## Value of biaxial strain in the (001) plane giving a required band gap for Ta2O5 (Pmmn)

Which biaxial strain in the (001) plane gives Ta2O5 (Pmmn) a band gap of 2.14 eV, within 0.01 eV? This is determined with PBEsol in the unnamed code. The settings open to calculation are 0, +1.5, +3 and +4.5 %, and no others.

First run at 0 %: 2.27 eV. Run one, at the limit of the range, gave too high a value, which leaves the settings on one side. Of these, +3 % is next and yields 2.10 eV.

Since the target falls between the results at 0 % and +3 %, the next run is at +1.5 %: 2.14 eV. That is close enough to the target, so the search stops here.